The aim is to find the volume per atom at which Zr (diamond) has a pressure of 1.3 GPa, within 0.2 GPa. The pressure is calculated with BLYP in VASP 6.6.1. Calculations are available only at 31.046, 32.396, 33.746, 35.094, 36.445 and 37.795 Å³.

The first run, at 33.746 Å³, gives 0.0 GPa. So far the value is too low. The next setting, 31.046 Å³, is chosen on the side indicated by the fact that a smaller volume means a higher pressure, and it gives 2.8 GPa. A linear estimate from the last two runs places the target near 32.5 Å³. The closest setting that can be run is 32.396 Å³, and it gives 1.2 GPa. The result lies within the tolerance, so the search stops here.